## Choosing the strain along [010] under uniaxial stress that gives HfTa2W2C5 (Imm2) a target volume per atom

The strain along [010] under uniaxial stress is varied until the volume per atom of HfTa2W2C5 (Imm2) lies within 0.010 Å³ of 10.959 Å³. The volume per atom is obtained with r2SCAN in VASP. Only the settings -1.2, 0, +1.2 and +2.4 % are available for calculation.

The search starts at +2.4 %, which gives 11.212 Å³. The search has so far given a value that is too high. We used the fact that stretching a crystal usually gives it more volume to choose the next setting. That setting is +1.2 %. The result is 11.126 Å³. From a straight line through the last two results, the target lies at about -1.1 %. The next run is at -1.2 % and gives 10.963 Å³. This result matches the target of 10.959 Å³ within the tolerance. The search ends here, after three runs.

All runs described above are collected in the following table in chronological order.

```
strain (%)  volume per atom (Å³)
2.4                       11.212
1.2                       11.126
-1.2                      10.963
```